# Control of minimum direct gap in LuYSi2O7 (C2) by strain along [010] under uniaxial stress

In this example, runs with PBEsol in ABINIT are made at different settings of strain along [010] under uniaxial stress until the minimum direct gap of LuYSi2O7 (C2) lies within 0.004 eV of 4.781 eV. The setting can take only the values 0, +0.75, +1.5 and +2.25 %, and each run uses one of these.

The search starts at +0.75 %. The result there is 4.759 eV.

The value is below the target. Since a single point gives no direction, a second run follows at +1.5 %. It gives 4.731 eV.

A straight line through the last two runs reaches the target at about +0.16 %. The nearest available setting is 0 %, which gives 4.783 eV.

This is within the tolerance, so the search ends.